At which share of Cu replaced by Pd does Cu4Ag3Pt (Pmm2) have a density of states near the Fermi level of 0.34 states/eV per atom, to within 0.01 states/eV per atom? Calculations with r2SCAN in VASP 6.6.1 are used to answer this. We can run the calculations at 0, 6.25, 12.5 and 25 %, and at no other settings.

Starting at 0 %, the calculation gives 0.25 states/eV per atom.

Too low at the extreme setting means the remaining settings are all on one side. The next run uses 6.25 % and returns 0.28 states/eV per atom.

Next comes 25 %, further along the same direction, because the last step was too small. The result is 0.34 states/eV per atom.

This meets the target: at 25 % the value is 0.34 states/eV per atom, after three runs.